Which of these 9 crystals of space group P-43m has an elastic constant C44 of 131 GPa, within 3 GPa? The elastic constant C44 is calculated with PBE in the unnamed plane-wave code, one candidate at a time.

Earlier calculations have already provided the volume per atom for all candidates. They are:

| candidate | volume per atom (Å³) |
|---|---|
| Si3As4 | 22.079 |
| Ag4SO | 22.241 |
| GeSn4C3 | 19.414 |
| SiSn3C4 | 14.720 |
| Cd3Sb2P4 | 27.081 |
| Zn3Sb2P4 | 24.229 |
| ZnHg3Se4 | 28.728 |
| ZnCd3Se4 | 28.067 |
| GaIn3N4 | 14.902 |

Since earlier results for crystals of space group P-43m show a larger volume per atom mostly going with a lower elastic constant C44, the search follows that pattern when choosing candidates.

First up is GaIn3N4. Its elastic constant C44 comes out at 88 GPa.

Too low. We move to a smaller volume per atom and try SiSn3C4 (14.720 Å³), which gives 130 GPa.

So this is the crystal we were looking for.